The static permittivity of Al2CO (P-6m2) is to reach 14.1 within 0.1. The pressure needed is found by calculations with PBEsol in VASP. The available settings are limited to 0, 3, 6 and 9 GPa.

At 3 GPa the value is 14.3. The value is too high, and the direction is not yet known. A second run at 9 GPa gives 13.2. The target lies between the results at 3 GPa and 9 GPa, so next 6 GPa: 13.7. The available settings cannot reach 14.1 within tolerance. It falls between the results for the neighbours 3 GPa and 6 GPa, of which 3 GPa is nearer at 14.3. Linear interpolation suggests a setting of about 4.0 GPa.